For CdGeP2 (I-42d), the biaxial strain in the (001) plane giving a mean nearest-neighbour distance of 2.389 Å within 0.001 Å is located with PBEsol calculations in the unnamed code. Runs are restricted to -1, -0.5, 0, +0.5 and +1 %, and no other settings can be used.

At 0 %, a value of 2.387 Å is obtained.

It is known that stretching a crystal usually moves its atoms apart. With the current value too low, +0.5 % was therefore chosen next, and 2.390 Å was obtained. This is within the tolerance, and the search ends.